**Adjusting the biaxial strain in the (0001) plane to reach a set in-plane stress in ZrSnSe2S2 (P3m1)**

The aim was to find the biaxial strain in the (0001) plane for which ZrSnSe2S2 (P3m1) has an in-plane stress of -2.066 GPa, to a tolerance of 0.400 GPa. Calculations were carried out with r2SCAN+D3(BJ) in VASP 6.6.1. Runs are available at -2.4, -1.2, +1.2 and +2.4 % and at no other settings.

The first run was performed at -2.4 % and gave -4.022 GPa.
The value obtained so far was too low. Since more stretching needs more tensile stress, the next run used +1.2 %, which gave 1.732 GPa.
A straight line through the last two points reaches the target at about -1.2 %. The nearest available setting is -1.2 %, which gave -1.914 GPa.
With this value inside the tolerance, the search was concluded.

The following table gathers every run mentioned in this section, arranged in the order in which each was made.

```
strain (%)  in-plane stress (GPa)
-2.4                       -4.022
1.2                         1.732
-1.2                       -1.914
```